Using rev-vdW-DF2 in VASP 6.6.1, we look for the pressure at which the mean nearest-neighbour distance of SiSnSbN (P3m1) equals 2.103 Å to within 0.002 Å. We can run the calculation at 0, 2, 4 and 6 GPa, and at no other setting.

We start at 0 GPa and obtain 2.118 Å. The result so far is too high, and pressure usually brings the atoms closer together. On that basis the search continues with 4 GPa, which returns 2.093 Å. Drawing a straight line through the last two results, we expect the target at about 2.4 GPa. The nearest setting we can use is 2 GPa, and it gives 2.104 Å. The result lies within the tolerance, which completes the search after three runs.